Finding a crystal with a chosen mean nearest-neighbour distance among crystals of space group R-3 that contain oxygen

Here we ask which of 11 crystals of space group R-3 that contain oxygen comes within 0.020 Å of a mean nearest-neighbour distance of 2.080 Å. Calculations with PET-MAD-S 1.6 in UPET are run for one candidate after another.

We already know the mean atomic mass of all candidates, as the following table shows.

| candidate | mean atomic mass (u) |
|---|---|
| Na2TaNbO6 | 41.58 |
| La4Zr3O12 | 53.75 |
| MgSnO3 | 38.20 |
| Al6MoO12 | 23.68 |
| CaSnO3 | 41.36 |
| BaBiO3 | 78.86 |
| MgSiO3 | 20.08 |
| MgGeO3 | 28.99 |
| HfMoH2O6 | 37.24 |
| TaNbAg2O6 | 58.56 |
| CaCdC2O6 | 27.25 |

Among crystals of space group R-3 that contain oxygen, a higher mean atomic mass usually goes with a larger mean nearest-neighbour distance, according to earlier results. This helps us decide which candidate to try next.

We begin with BaBiO3, which gives 2.259 Å.

That is too high, so next we take a crystal with a lower mean atomic mass: TaNbAg2O6, whose mean atomic mass is 58.56 u. It gives 2.072 Å.

This crystal matches the target of 2.080 Å, so the search ends after two runs.